We ask at which biaxial strain in the (11-20) plane the mean nearest-neighbour distance of Al5Co2 (P6_3/mmc) reaches 2.3683 Å, within 0.0008 Å, and answer this with r2SCAN calculations in VASP. It should be kept in mind that the calculations were restricted to -0.8, 0, +0.8 and +1.6 %.

The search opens with a run at 0 %, which gives 2.3655 Å. The current value is too low, and the physics offers a clear guide here: stretching a crystal usually moves its atoms apart. Following this, the search turns to +1.6 %, where the value is 2.3723 Å. A linear estimate from the last two results places the target near +0.66 %. We therefore run at +0.8 %, the closest available setting, and obtain 2.3688 Å. This meets the target of 2.3683 Å within the tolerance, which concludes the search after three runs.